For Al5GaAs6 (Pmm2), the share of As replaced by P is sought at which the electronic permittivity comes to 9.98 within 0.09. The runs use PBE in VASP. Calculations are available only at the following settings: 0, 16.7, 50, 83.3 and 100 %.

At 100 %, the first run yields 8.52. Since the first run sat at the edge of the available settings and fell short, the next run uses 83.3 % from the remaining side. The result is 8.77. Drawing a straight line through the last two results puts the target near 2 %. At 0 %, the nearest setting, the value is 10.26. By a linear estimate, the target lies at about 16 %. The next run uses the nearest available setting, 16.7 %, and gives 9.93. The result meets the target of 9.98 within the tolerance, so no further run is needed. The search took four runs.